The aim was to find the strain along [0001] under uniaxial stress at which the uniaxial stress of MoSeS (P-6m2) reached −0.298 GPa within 0.050 GPa. This was determined from LDA calculations in VASP 6.6.1. The grid of settings comprised -1, -0.5, +0.5 and +1 % only.

Starting at +1 %, we obtained 0.473 GPa.

The run so far had given a value that was too high. The next setting, −0.5 %, was taken on the side indicated because more stretching needs more tensile stress. It yielded −0.278 GPa.

This lay close enough to the target of −0.298 GPa, and the search stopped after two runs.